This search looks for the biaxial strain in the (0001) plane that gives MnTe (NiAs type) a maximum atomic spin moment of 3.53 μB, with a tolerance of 0.01 μB. All runs use LDA in GPAW 26.7.0. Before these calculations, all structures had been relaxed with PBEsol. The available settings are limited to -2, -1, 0, +1 and +2 %.

At 0 %, the first result is 3.49 μB.

This is too low, and one run does not show which way to go. A second run at +1 % gives 3.53 μB.

This is within the tolerance. The search ends after two runs.